## Selection among films that contain antimony by surface energy

The aim is to find, among 11 films that contain antimony, a crystal whose surface energy equals 0.690 J/m² to within 0.010 J/m². Candidates are evaluated successively by PET-OMat-S+D3(BJ) calculations with UPET. For each candidate, the mean nearest-neighbour distance has been determined in earlier calculations. These values are collected below.

| candidate | crystal structure | film | mean nearest-neighbour distance (Å) |
|---|---|---|---|
| Al4GaSb4As(010) | Cm | 6.5 Å | 2.584 |
| Ga3Sb2P(100) | Imm2 | 8.3 Å | 2.454 |
| Al2SbAs(11-20) | R3m | 4.2 Å | 2.475 |
| Al6SbAs3P2(010) | Cm | 18.2 Å | 2.406 |
| InSb(11-20) | wurtzite | 9.2 Å | 2.837 |
| Al6SbAs5(10-10) | P31m | 18.3 Å | 2.461 |
| BaCdSbF(100) | P4/nmm | 7.0 Å | 2.714 |
| Al2In3SbP4(010) | Cm | 6.2 Å | 2.460 |
| ZnSb(010) | Pbca | 11.5 Å | 2.616 |
| Al2Ga3Sb5(11-20) | R3m | 6.5 Å | 2.665 |
| AlGa2Sb3(11-20) | P3m1 | 6.6 Å | 2.666 |

Among films that contain antimony, previous calculations indicate that a larger mean nearest-neighbour distance generally accompanies a lower surface energy, and the selection is made accordingly.

1. The search starts with Al6SbAs3P2(010), which gives 0.889 J/m².
2. The value lies above the target. The next candidate, Al2Ga3Sb5(11-20), has a larger mean nearest-neighbour distance of 2.665 Å and gives 0.711 J/m².
3. The linear estimate based on the preceding two results gives a mean nearest-neighbour distance of roughly 2.696 Å. We therefore calculate BaCdSbF(100) (2.714 Å), the closest remaining candidate, and obtain 0.692 J/m².

The target is reached by BaCdSbF(100), which gives 0.692 J/m², after three runs in total.